The question here is at which pressure the volume per atom of Nb3CrMoN5 (P3m1) reaches 9.831 Å³, within 0.010 Å³. Calculations with PBEsol in VASP 6.6.1 are used to answer it. Runs are possible at 0, 3, 6 and 9 GPa and at no other setting.

We start at 0 GPa, which gives 9.993 Å³. With the result too high, the choice of the next setting follows from the fact that pressure lowers the volume per atom. Running 3 GPa gives 9.908 Å³. A straight line through the last two runs reaches the target at about 5.7 GPa. The nearest available setting is 6 GPa, which gives 9.827 Å³. This is within the tolerance, so the search ends here after three runs.

The runs discussed so far are summarized below, in the sequence in which they were performed.

```
pressure (GPa)	volume per atom (Å³)
0	9.993
3	9.908
6	9.827
```